We want to find the share of Cs replaced by Rb at which Cs2PtCl6 (Fm-3m) has a band gap of 2.25 eV, with a tolerance of 0.01 eV. To do this, we run r2SCAN calculations in the unnamed plane-wave code at several settings. The available settings are 0, 25, 50, 75 and 100 %. Any answer therefore has to be one of these values.

A first run at 0 % returns 2.29 eV.

With the starting setting at one extreme and its result too high, the remaining options all lay in one direction. Following that direction, 25 % was run next and gave 2.25 eV.

This result meets the target within the tolerance, so we stopped the search at this point.